# Searching crystals that contain nitrogen for a target band gap

Target: a band gap of 1.8 eV, within 0.2 eV, from a pool of 12 crystals that contain nitrogen. Each run covers one candidate, using revPBE in GPAW. Prior to these calculations, each structure was relaxed using LDA.

The candidates and their known mean atomic masses are as follows.

| candidate | structure | mean atomic mass (u) |
|---|---|---|
| ScInN2 | Pmmn | 46.95 |
| MgSiN2 | Pna2_1 | 20.10 |
| GaInN2 | Pmn2_1 | 53.14 |
| CrWMo6N8 | Pm | 57.72 |
| ZrSiN2O | Cc | 32.66 |
| SiGeN2O | Cc | 28.95 |
| AlGaPN | P3m1 | 35.42 |
| TiSiN2O | Cc | 23.99 |
| Ge3N4 | P6_3/m | 39.13 |
| Si5GeN8 | I-4 | 23.22 |
| MgGeN2 | Pna2_1 | 31.24 |
| GaIn3N4 | P6_3mc | 58.78 |

The choice is guided by earlier results for crystals that contain nitrogen: where the mean atomic mass is higher, the band gap is mostly smaller. First up is MgGeN2: 3.0 eV. Above target, so we choose a higher mean atomic mass. Ge3N4 (39.13 u) gives 2.4 eV. A straight line through the last two results puts the target at a mean atomic mass of about 47.02 u. Of the candidates left, ScInN2 comes nearest with 46.95 u, and it gives 1.9 eV. This crystal is the one sought, so the search ends after three runs.